Pressure and the mean nearest-neighbour distance of TiWC (P3m1)

The task is to find the pressure that brings the mean nearest-neighbour distance of TiWC (P3m1) to 2.0901 Å. A deviation of up to 0.0010 Å is accepted. We use PET-MAD-S 1.6 in UPET 0.3.1. The available settings are 0, 2.5, 5 and 10 GPa. No others can be used.

The first run, at 0 GPa, gives 2.1126 Å. A value that is too high calls for a change of setting. Since pressure usually brings the atoms closer together, the change went toward 2.5 GPa. This gave 2.1067 Å. A straight line through the last two runs reaches the target at about 9.5 GPa. The nearest available setting is 10 GPa. It gives 2.0899 Å. This matches the target within the tolerance, so the search ends after three runs.